The task is to find the strain along [001] under uniaxial stress that brings the minimum direct gap of Ba3ZrTi2O9 (Pmm2) to 2.496 eV. A deviation of up to 0.008 eV is accepted. We use PBEsol in VASP. We can compute results at -1, 0, +1 and +2 %, and at no other setting.

A first run at +2 % gives 2.610 eV. The search started from an extreme setting. That run gave a value that was too high. All remaining settings therefore lie on one side. The next choice was 0 %, which gave 2.494 eV. This is within the tolerance, and the search ends.